The question was which of 11 crystals of space group Pmn2_1 had a longitudinal speed of sound of 5.17 km/s, within 0.06 km/s. We calculated the longitudinal speed of sound one candidate at a time, with PET-OMat-S in UPET. Earlier work had computed the mean nearest-neighbour distance for all candidates. The values follow.

| candidate | mean nearest-neighbour distance (Å) |
|---|---|
| HfGeO4 | 1.963 |
| PdPtSi2 | 2.440 |
| GaNiIrBi | 2.550 |
| CoPtSi2 | 2.342 |
| IrGeP | 2.373 |
| Ni4SiGe3 | 2.341 |
| In6FeOs | 2.656 |
| FeTeSe | 2.446 |
| RuSbAs | 2.540 |
| FeTeS | 2.370 |
| TiPtSi2 | 2.569 |

The choice followed earlier results for crystals of space group Pmn2_1. In these, the longitudinal speed of sound was mostly lower where the mean nearest-neighbour distance was larger. We started with HfGeO4. It gave 6.76 km/s. That was too high. So a crystal with a larger mean nearest-neighbour distance came next: Ni4SiGe3, with 2.341 Å. It gave 5.31 km/s. A linear estimate placed the target at a mean nearest-neighbour distance of about 2.377 Å. Among the remaining crystals, IrGeP was closest at 2.373 Å. It came out at 5.41 km/s. The result for IrGeP moved away from the target. This went against the rule of thumb. So mean nearest-neighbour distance was not all that counted. The search went on. Since the value is too high, the search moves to FeTeSe, whose mean nearest-neighbour distance is larger at 2.446 Å. Its result is 5.28 km/s. We drew a straight line through the last two results. It reached the target at a mean nearest-neighbour distance of about 2.508 Å. The closest remaining candidate was RuSbAs (2.540 Å). It gave 5.21 km/s. This was the one. It met the target of 5.17 km/s, and the search ended after five runs.